Target: formation energy of −1.738 eV/atom, within 0.100 eV/atom, among 12 crystals that contain calcium. Method LDA, program Quantum ESPRESSO, one candidate per run. For every candidate the mean atomic mass is known beforehand. It is given below.

```
candidate                  mean atomic mass (u)
CaSnO3 (cubic perovskite)                 41.36
Ca2PCl (R-3m)                             36.65
CaNi2P2 (I4/mmm)                          43.88
Ca2PBr (R-3m)                             47.76
CaMg2PN (P4/mmm)                          26.73
SrCaZr2O6 (Imm2)                          40.61
SrCaC2O6 (R-3)                            24.77
Ca4GeBr4 (P-43m)                          61.40
Sr3Ca2O5 (C2/m)                           42.30
Ca2PI (R-3m)                              59.51
CaMgF4 (P4/mmm)                           23.40
SrCaVO4 (I4mm)                            34.66
```

The selection was guided by earlier results for crystals that contain calcium, according to which those with a higher mean atomic mass mostly have a higher formation energy.

For Sr3Ca2O5, taken first, the formation energy is found to be −3.185 eV/atom.

Below target, hence a candidate with a higher mean atomic mass: Ca2PI (mean atomic mass 59.51 u) gives −1.624 eV/atom.

The value exceeds the target. A lower mean atomic mass is chosen, that of Ca2PBr (47.76 u), giving −1.756 eV/atom.

With this result the search ends, since this crystal is the one being looked for.